### A search among crystals that contain caesium for a prescribed formation energy

The question addressed is which of 13 crystals that contain caesium reaches a formation energy of -2.60 eV/atom, within 0.09 eV/atom. The formation energy is obtained candidate by candidate from r2SCAN calculations in VASP. Known values of the mean atomic mass are listed for each candidate in the table below.

```
candidate            mean atomic mass (u)
Cs6Br4O (R-3c)                        103
CsNaYTlCl6 (F-43m)                     66
Cs3KAu4 (Im-3m)                       153
CsLuCdS3 (Cmcm)                        86
Cs2Cd2Br3Cl3 (Pmm2)                    84
Cs4Au7Sn2 (R-3m)                      165
Cs3BiCl6 (Fm-3m)                       82
CsAgCl2 (P4/nmm)                       78
CsKPO3F (Pnma)                         39
Cs2TiI5Br (I4mm)                      114
CsKPtC2 (P2/c)                         78
CsCl (CsCl type)                       84
Cs4CdNi3F12 (R-3m)                     52
```

Earlier results for crystals that contain caesium show that those with a higher mean atomic mass mostly have a higher formation energy. This guides the choice of candidates.

Starting with CsCl, one obtains a formation energy of -2.24 eV/atom. This is too high, so a crystal with a lower mean atomic mass is taken next. The choice is CsNaYTlCl6, with a mean atomic mass of 66 u, and it gives -2.21 eV/atom. For CsNaYTlCl6 the result departs from the target rather than approaching it. The mean atomic mass therefore cannot be the sole guide, and further candidates are examined. Since the result is too high, the search moves to a lower mean atomic mass. The candidate Cs4CdNi3F12, whose mean atomic mass is 52 u, gives -2.65 eV/atom. Accordingly, this is the crystal sought, and the search is concluded.